Here the task is to pick, out of 9 crystals that contain fluorine, one whose maximum zone-centre phonon frequency without LO shift is 286 cm⁻¹, within 10 cm⁻¹. Each candidate is run separately with PBE+D3(BJ) in the unnamed code. Here is the mean nearest-neighbour distance for each candidate, taken from earlier calculations:

| candidate | structure | mean nearest-neighbour distance (Å) |
|---|---|---|
| ZnSnF6 | Pm | 1.95 |
| BiSbN2F2 | C2/c | 2.10 |
| K2AuF5 | Cmcm | 2.15 |
| Au2IF | Amm2 | 2.49 |
| GaAuF4 | Cmmm | 2.00 |
| BaSnF4 | P4/nmm | 2.34 |
| Au2BrF | I4_1md | 2.19 |
| SrIF | P4/nmm | 2.81 |
| YAgI2F2 | R3m | 2.50 |

Earlier results for crystals that contain fluorine show that those with a larger mean nearest-neighbour distance mostly have a lower maximum zone-centre phonon frequency without LO shift, which helps guide the choice. Starting with YAgI2F2, the result is 569 cm⁻¹. Too high. Moving to a larger mean nearest-neighbour distance, the next candidate is SrIF at 2.81 Å, giving 281 cm⁻¹. With that, the search is over, since this crystal meets the target within tolerance.